The aim is to establish, by PET-OMAD-S calculations in UPET, the strain along [110] under uniaxial stress at which the mean nearest-neighbour distance of TeSe (P4/mmm) equals 2.895 Å to within 0.003 Å. For this study, calculations are possible at -2.25, -1.5, -0.75 and 0 % and at no other setting.

The initial run was made at 0 % and gave 2.939 Å. The result stands too high, and stretching a crystal usually moves its atoms apart. On that basis −0.75 % is chosen next and gives 2.918 Å. On a linear estimate the target lies at roughly −1.57 %, so the next run was at −1.5 %. It gives 2.896 Å. The result is within tolerance of the target of 2.895 Å, and the search closes here.